For Sc2Ge2Te5 (P-3m1), the biaxial strain in the (10-10) plane was sought at which the strain normal to the plane equals -0.4 % to within 0.1 %, using VASP with rev-vdW-DF2. Runs can be carried out at -1.6, -0.8, +0.8 and +1.6 % and at no other settings.

The first setting tested was -1.6 %, giving 0.9 %.

As the result is too high and a crystal that is stretched in a plane usually gets thinner across it, the search was moved accordingly. With +0.8 %, -0.4 % was obtained. This is within the tolerance of the target, and the search was ended after two runs.